The task is to find which of 15 crystals that contain oxygen has a minimum direct gap of 4.59 eV, within 0.20 eV. The minimum direct gap is calculated for one candidate at a time with r2SCAN+D3(BJ) in the unnamed code.

The following table lists the formation energy for each candidate, taken from earlier calculations.

| candidate | structure | formation energy (eV/atom) |
|---|---|---|
| LuBiO4 | I4_1/a | -2.23 |
| SrZrTeO2 | P4/mmm | -2.45 |
| HfO2 | P4_2/nmc | -3.79 |
| TaAlO4 | P-4m2 | -3.01 |
| ZrO2 | P4_2/nmc | -3.76 |
| YIn3O6 | R3 | -2.36 |
| Ge2As2O | Cmc2_1 | -0.40 |
| Sr3LiTaO6 | R-3c | -3.13 |
| AlHO2 | Cmc2_1 | -2.52 |
| MgSnO2 | P4mm | -1.92 |
| SrTiO3 | R3c | -3.51 |
| HgO | Pnma | -0.42 |
| La2MgGeO6 | R-3 | -3.18 |
| SbBr3O | C2/m | -0.84 |
| ZrO2 | I4_1/amd | -3.71 |

In crystals that contain oxygen, the minimum direct gap is mostly smaller when the formation energy is higher, as earlier results show. The search uses this trend to pick candidates. First calculated is HgO. Its minimum direct gap comes out as 1.97 eV. The result lies below the target. Next is YIn3O6, whose formation energy of -2.36 eV/atom is lower, and the calculation gives 2.75 eV. The result is too low, so the next candidate has a lower formation energy: SrTiO3, with -3.51 eV/atom. It gives 2.45 eV. The rule of thumb fails for SrTiO3, whose result is further from the target. Other factors besides formation energy play a part, and the search continues. Since the value is below the target, a crystal with a lower formation energy is chosen next. This is HfO2, at -3.79 eV/atom, and it gives 5.34 eV. The linear estimate from the last two results is a formation energy of about -3.72 eV/atom. The closest remaining candidate is ZrO2 (I4_1/amd), with -3.71 eV/atom. It gives 4.72 eV. The result is close enough to the target, and the search stops at this crystal.